To pin down the biaxial strain in the (001) plane at which Nb6AuPt (Pm-3) had a volume per atom of 17.341 Å³, within 0.020 Å³, a series of MACE-MPA-0 runs was made in MACE 0.3.16. Only a fixed set of settings was available for the simulations: -2.4, -1.6, -0.8 and 0 %.

A first calculation at −0.8 % yielded 17.507 Å³. With the current value too high, the search drew on a basic fact: stretching a crystal usually gives it more volume. Following it, the next run was made at −1.6 % and gave 17.343 Å³. With that, the target of 17.341 Å³ was met, and the search stopped.